A search over crystals that contain silver for a chosen value of elastic constant C12

Which of 13 crystals that contain silver has an elastic constant C12 of 68 GPa, to within 4 GPa? We calculate the elastic constant C12 with PBE in GPAW, one candidate at a time. The volume per atom of each candidate is known from earlier calculations and is listed below.

<table>
<tr><th>candidate</th><th>volume per atom (Å³)</th></tr>
<tr><td>TaCo2Ag (P4/mmm)</td><td>13.69</td></tr>
<tr><td>InAgSn (half-Heusler)</td><td>26.94</td></tr>
<tr><td>Al2CuAgO4 (P-6m2)</td><td>10.89</td></tr>
<tr><td>Li2AlAg (Heusler)</td><td>15.54</td></tr>
<tr><td>Li3Ag (Fm-3m)</td><td>16.94</td></tr>
<tr><td>NaLi4Ag3S4 (P-43m)</td><td>18.52</td></tr>
<tr><td>Ag2Hg (P6/mmm)</td><td>19.62</td></tr>
<tr><td>Ag3Au (Cu3Au type)</td><td>17.85</td></tr>
<tr><td>MgAg3 (Cu3Au type)</td><td>18.00</td></tr>
<tr><td>AgPb (CsCl type)</td><td>24.46</td></tr>
<tr><td>NaAgTe (P4/nmm)</td><td>26.13</td></tr>
<tr><td>Ni2AgSn (Heusler)</td><td>14.79</td></tr>
<tr><td>LiAgCl2 (P4/mmm)</td><td>20.45</td></tr>
</table>

For crystals that contain silver, earlier results suggest that volume per atom and elastic constant C12 mostly move in opposite directions. A candidate with a larger volume per atom is therefore likely to have a lower elastic constant C12, and we choose accordingly. The first candidate is Ag3Au, and its elastic constant C12 comes out as 92 GPa. This is too high, so we turn to a crystal with a larger volume per atom: LiAgCl2, whose volume per atom is 20.45 Å³. It gives 30 GPa. A straight line through the last two results puts the target at a volume per atom of about 18.86 Å³. Among the crystals left, NaLi4Ag3S4 comes nearest, with 18.52 Å³, and it gives 34 GPa. The value lies below the target. Moving to a smaller volume per atom, we calculate MgAg3, whose volume per atom is 18.00 Å³, and get 69 GPa. This crystal meets the requirement, which completes the search.